The task: find the biaxial strain in the (001) plane at which the strain normal to the plane of LiLa2TaO6 (P2_1/c) comes to 1.982 %, within 0.200 %. The runs use PBEsol in VASP 6.6.1. For this search, the available settings are -2, -1, +1 and +2 %. Values in between cannot be calculated.

First try: -1 %. This gives 0.964 %.

Here the result is too low. It is known that a crystal that is stretched in a plane usually gets thinner across it. Following this, we try -2 %. It yields 1.984 %.

Close enough. The target of 1.982 % is reached, and the search ends after two runs.